### Finding the share of Cd replaced by Zn that gives CdTe (zinc blende) a chosen band gap

We want to find the share of Cd replaced by Zn at which CdTe (zinc blende) has a band gap of 1.121 eV, within 0.030 eV. To find it, we use calculations with LDA (VWN), carried out in FLEUR. Before these calculations, the structures had been relaxed with another method, PBEsol. Calculations are available only at the following settings: 0, 25, 50, 75 and 100 %.

A first run at 75 % yields 0.900 eV.

The result is too low, but one run says nothing about the direction. A second run at 100 % gives 1.121 eV.

That is close enough to 1.121 eV, and the search stops after two runs.